Which of 12 crystals that contain tellurium reaches a density of 7.66 g/cm³, within 0.10 g/cm³? To answer this, the density is computed with MACE-MPA-0+D3(BJ) in MACE for one candidate at a time. The following table lists the known mean atomic mass of each candidate.

| candidate | structure | mean atomic mass (u) |
|---|---|---|
| Bi2Te2S | R-3m | 141.0 |
| Y2Bi2Te3Se3 | Cm | 121.5 |
| ZnTe | zinc blende | 96.5 |
| BiAsTe2 | P3m1 | 134.8 |
| BiSb3Te4Se2 | Pm | 124.3 |
| Ga3InTeSe3 | P3m1 | 86.1 |
| Mg2TeS | P3m1 | 52.1 |
| Hf4TeSe6S | P3m1 | 112.3 |
| Cr2SiGeTe6 | R3 | 97.0 |
| Bi2Te2Se | P2/m | 150.4 |
| Sn4TeS7 | P3m1 | 68.9 |
| Sb2Te3 | Pnma | 125.3 |

Among crystals that contain tellurium, earlier results show that those with a higher mean atomic mass mostly have a higher density. This guides the choice of the next candidate.

For Sn4TeS7, the first crystal calculated, the density is 4.86 g/cm³.

This is too low, so the next candidate should have a higher mean atomic mass. The choice is Sb2Te3, whose mean atomic mass is 125.3 u, and it gives 6.41 g/cm³.

The result falls short of the target, so the search moves to Bi2Te2Se, whose mean atomic mass of 150.4 u is higher. It gives 7.73 g/cm³.

With this value the crystal meets the requirement, and no further candidates need to be calculated.